### Finding the pressure that gives CsPbBr3 (cubic perovskite) the wanted minimum direct gap

Problem: at which pressure does the minimum direct gap of CsPbBr3 (cubic perovskite) reach 1.15 eV, to within 0.04 eV? We answer this with PBEsol calculations in Quantum ESPRESSO. Keep in mind that calculations are available only at 0, 1.5, 3 and 4.5 GPa, so the answer has to be one of these settings.

A first run at 0 GPa gives 1.42 eV. Result of the first run, at an extreme setting: too high. Settings on one side are therefore excluded, and 1.5 GPa is run next. It gives 1.15 eV. That is within the tolerance, which ends the search after two runs.